# Data on Co2Ni2GePb (P3m1): pressure and the resulting mean nearest-neighbour distance

This section records a search for the pressure that brings the mean nearest-neighbour distance of Co2Ni2GePb (P3m1) to 2.3640 Å, with a tolerance of 0.0020 Å. All runs use PBEsol in CP2K. Calculations are available only at the following settings: 0, 2.5, 5 and 10 GPa.

A first calculation at 0 GPa gives 2.3954 Å. As the result to date is too high, and because pressure usually brings the atoms closer together, the search moves to 5 GPa. This gives 2.3787 Å. A linear estimate based on the last two runs gives about 9.4 GPa. Taking the nearest available setting, 10 GPa, the result is 2.3653 Å. As this falls within the tolerance, the search is complete.